Which of 11 crystals of space group C2/m reaches a volume per atom of 31.40 Å³, within 0.60 Å³? We answer this with PET-OMat-S+D3(BJ) in UPET, calculating one candidate at a time. The following table gives the known mean atomic mass for all candidates.

| candidate | mean atomic mass (u) |
|---|---|
| TiSn2S6 | 53 |
| BiI | 168 |
| Sb2As2Te3Se3 | 101 |
| ZrHf3S8 | 74 |
| MgSn2O3 | 52 |
| Sb4Te5Se | 120 |
| Y2Sc2InN5 | 45 |
| HfSn2S6 | 68 |
| BiCl3 | 79 |
| ZrSn2S6 | 58 |
| AuBiCl4 | 91 |

Earlier results for crystals of space group C2/m show that those with a higher mean atomic mass mostly have a larger volume per atom. This guides the choice among the candidates.

The first candidate is ZrHf3S8, with a volume per atom of 21.58 Å³. The result falls short of the target. We pick Sb4Te5Se, with a higher mean atomic mass of 120 u, and obtain 30.82 Å³. This crystal meets the target, and the search ends.